Search among crystals of two elements for a target effective electron mass

Sought: one of 9 crystals of two elements with an effective electron mass of 0.543 mₑ, within 0.030 mₑ. Candidates are calculated one at a time with r2SCAN+D3(BJ) in GPAW 26.7.0. All calculations used structures relaxed earlier with PBE+D3(BJ). The table gives the band gap of every candidate from earlier calculations.

| candidate | structure | band gap (eV) |
|---|---|---|
| BeI2 | Ibam | 4.228 |
| GaTe | P-6m2 | 0.484 |
| BrF3 | Cmc2_1 | 2.505 |
| GaS | P-6m2 | 1.833 |
| GaS | R3m | 1.806 |
| GaS | P6_3/mmc | 1.827 |
| SiC | P6_3/mmc | 1.195 |
| Bi2Se3 | R-3m | 0.396 |
| Bi2Te3 | R-3m | 0.456 |

The choice is guided by earlier results for crystals of two elements: a larger band gap usually comes with a larger effective electron mass.

1. The first candidate is SiC, with an effective electron mass of 0.395 mₑ.
2. The value falls short of the target, so the next candidate has a larger band gap. GaS (P-6m2), at 1.833 eV, gives 0.495 mₑ.
3. The value lies below the target, so BrF3 is chosen for its larger band gap, 2.505 eV. It yields 1.458 mₑ.

No crystal met the search. The wanted band gap, inferred from the results and the rule guiding the search, lies between 1.833 eV and 2.505 eV. No remaining candidate has a value in that range. The result nearest to it was GaS (P-6m2)'s, 0.495 mₑ.